This page follows a search among 12 crystals that contain scandium for a maximum zone-centre phonon frequency without LO shift of 196.10 cm⁻¹, within 20.00 cm⁻¹. Each candidate gets its own MACE-MPA-0 calculation in MACE 0.3.16.

The table below lists the volume per atom of each candidate from earlier calculations.

<table>
<tr><th>candidate</th><th>structure</th><th>volume per atom (Å³)</th></tr>
<tr><td>SrSc2NbO6</td><td>Pmc2_1</td><td>12.26</td></tr>
<tr><td>CsScPBr</td><td>R3m</td><td>30.86</td></tr>
<tr><td>Sc5InN6</td><td>P2/m</td><td>11.69</td></tr>
<tr><td>Sc5PtSb3</td><td>P6_3/mcm</td><td>21.75</td></tr>
<tr><td>NaScNb2O6</td><td>P4/mmm</td><td>12.78</td></tr>
<tr><td>Sc2Al3Pd3</td><td>P-4m2</td><td>16.60</td></tr>
<tr><td>ScSb</td><td>rock salt</td><td>25.56</td></tr>
<tr><td>Sc2Al2InN5</td><td>R-3m</td><td>10.65</td></tr>
<tr><td>LuSc2InN4</td><td>P2/m</td><td>12.18</td></tr>
<tr><td>ScCuSO</td><td>Pmm2</td><td>14.74</td></tr>
<tr><td>Sc3Zn2InO8</td><td>Cm</td><td>12.88</td></tr>
<tr><td>LaLuSc2O6</td><td>R32</td><td>12.95</td></tr>
</table>

Earlier results for crystals that contain scandium suggest a rule of thumb. If the volume per atom is larger, the maximum zone-centre phonon frequency without LO shift is mostly lower, and this steers the search.

We begin with Sc5InN6 and obtain a maximum zone-centre phonon frequency without LO shift of 625.72 cm⁻¹. We need a lower result, so we take ScSb, with a larger volume per atom of 25.56 Å³. The calculation gives 195.76 cm⁻¹. That makes this crystal the one we want, and we stop here.